Finding the strain along [100] under uniaxial stress that gives In5As2P3 (I-4m2) the wanted uniaxial stress

At which strain along [100] under uniaxial stress does the uniaxial stress of In5As2P3 (I-4m2) reach −0.763 GPa, within 0.080 GPa? We answer this with PBE calculations in VASP 6.6.1. Only -1, -0.5, +0.5 and +1 % are available as settings for the runs.

Starting at −0.5 %, we obtain −0.380 GPa. The current value is too high. Physics tells us that more stretching needs more tensile stress. On that basis we pick −1 % next and get −0.774 GPa. This meets the target of −0.763 GPa within the tolerance, which ends the search after two runs. Interpolating between the runs, exactly −0.763 GPa lies at about −0.986 %.